Which of 10 crystals that contain germanium has a density of 3.7 g/cm³, within 0.1 g/cm³? The density is calculated with r2SCAN+D3(BJ) in GPAW, one candidate at a time. Each candidate is listed with its mean atomic mass, which is known beforehand.

```
candidate,structure,mean atomic mass (u)
GeSeS,P3m1,61
Al2GeSe,I-42d,51
GeSn3Se4S4,P-3m1,73
GeSn2Se6,P-31m,87
KGeI3,cubic perovskite,98
Si3GeC2O4,C2,24
Ge2Sn2TeSe4S3,P3m1,77
SiGe3C4,P-43m,37
GeO2,P6_322,35
GeS2,CdI2 type,46
```

Earlier results for crystals that contain germanium show that a higher mean atomic mass mostly goes with a higher density. This is used to guide the choice of candidates.

1. For SiGe3C4, the first candidate, a density of 5.3 g/cm³ is calculated.
2. As the value lies above the target, Si3GeC2O4 is selected, having a lower mean atomic mass of 24 u. It gives 3.8 g/cm³.

This is the crystal that was sought, and the search ends after two runs.